Which of 12 crystals that contain oxygen has a transverse speed of sound of 2.2 km/s within 0.1 km/s? Transverse speed of sound is calculated one candidate at a time with SevenNet-0 in SevenNet.

Each candidate with its mean atomic mass, known beforehand:

```
candidate           mean atomic mass (u)
ZrSiGeSnO8 (I-4m2)                  36.6
Ga2SiGeO7 (Cm)                      32.0
Sr2Pt3O8 (R-3m)                     68.3
AlInO3 (R-3)                        38.0
TiSiO4 (I4_1md)                     23.3
ScAlO3 (Imma)                       24.0
BaHfO2 (R3m)                        87.0
TaNbB2O8 (Pmma)                     35.3
Ba2NbAlO6 (Fm-3m)                   49.1
HfTiPb2O6 (P4mm)                    73.7
VGeO4 (Cmmm)                        31.3
BaCaHf2O6 (Fm-3m)                   63.0
```

For crystals that contain oxygen, earlier results link a higher mean atomic mass mostly to a lower transverse speed of sound. The choice of candidates follows this. Candidate 1 is BaHfO2, with a transverse speed of sound of 1.7 km/s. Below the target, so a lower mean atomic mass is tried next. Sr2Pt3O8, at 68.3 u, gives 2.2 km/s. This crystal is the one looked for, and the search ends here.